## Which of the crystals that contain bromine reaches the wanted bulk modulus

Target: a bulk modulus of 14.4 GPa ± 1.0 GPa, among 13 crystals that contain bromine. Each bulk modulus is calculated individually with PET-OMat-S+D3(BJ) in UPET.

Known values of volume per atom from earlier calculations are collected here for all candidates.

| candidate | structure | volume per atom (Å³) |
|---|---|---|
| SrBiBrO2 | Cmcm | 21.0 |
| Mg2Zn2Br3Cl5 | P1 | 23.4 |
| Cs4Sn3PbBr12 | Im-3m | 40.0 |
| Sb4S4I3Br | Pm | 28.2 |
| Cs2V2I3Br3 | P-3m1 | 35.2 |
| YTaBr2Cl6 | P1 | 29.4 |
| TaPBr8 | P2/m | 28.8 |
| Cs2SrZnBr6 | I4/m | 34.9 |
| YTaBr7Cl | P1 | 32.1 |
| BiSbS2Br2 | Pmn2_1 | 26.5 |
| Bi4AsSe4Br | C2/m | 28.7 |
| Ti2BrN2Cl | R3m | 15.3 |
| Bi4AsTe3SeBr | Cm | 31.4 |

The choice of candidate follows a trend seen in earlier results for crystals that contain bromine: a larger volume per atom mostly comes with a lower bulk modulus.

First, YTaBr2Cl6 is calculated, giving a bulk modulus of 11.1 GPa.

The result is below the target. We move to a smaller volume per atom and try Sb4S4I3Br (28.2 Å³), which gives 21.8 GPa.

That is too high, so a crystal with a larger volume per atom comes next: TaPBr8, with a volume per atom of 28.8 Å³. It gives 16.1 GPa.

Status: no hit. The results collected so far and the search rule narrow the volume per atom of the wanted crystal to between 28.8 Å³ and 29.4 Å³. None of the candidates not yet run lies inside this window. The closest value was 16.1 GPa, for TaPBr8.